## Finding the thickness of a film with (010) faces that gives MgZnCd2Te4 (Cm) a target band gap

The aim was a band gap of 1.55 eV for MgZnCd2Te4 (Cm), to within 0.03 eV, by adjusting the thickness of a film with (010) faces. The calculations used PBE in VASP. No settings other than 4.6, 6.9, 9.2 and 11.5 Å can be used for the runs.

At 6.9 Å, the calculation gives 1.70 eV. Because the result is too high and the trend is not yet known, I ran a second calculation at 4.6 Å. The result was 2.21 eV. The direction was wrong, so I tried 9.2 Å on the other side instead, which gave 1.69 eV. Going further in the same direction, at 11.5 Å, the result was 1.56 eV. That is close enough to the target of 1.55 eV, and the search concludes after four runs.